Among 11 crystals of space group Pm-3m, the aim is to find one whose volume per atom equals 20.47 Å³ to within 1.00 Å³. Candidates are calculated one after another with PBE in VASP.

Each candidate's mean atomic mass is known in advance and appears in the following table.

```
candidate  mean atomic mass (u)
Mg3PtCl                   60.69
Cs3Cl2                    93.93
Ag3WS4                    79.46
RuSi4                     42.68
Si3B4                     18.21
Hf3F2                    114.69
W3Ge2                    139.36
WTe4                     138.85
Ca4Au                     71.46
HfH3F                     40.10
ScRh3Si                   76.35
```

The choice of candidates is guided by earlier results for crystals of space group Pm-3m, in which a higher mean atomic mass mostly coincides with a larger volume per atom.

The calculation for Si3B4, taken first, yields 10.19 Å³.

To raise the value, the next candidate is RuSi4, with a higher mean atomic mass of 42.68 u. Its result is 19.45 Å³.

Because the result is too low, Mg3PtCl is calculated next. Its mean atomic mass of 60.69 u is higher, and it yields 20.45 Å³.

The crystal therefore meets the requirement, and no further candidate is examined.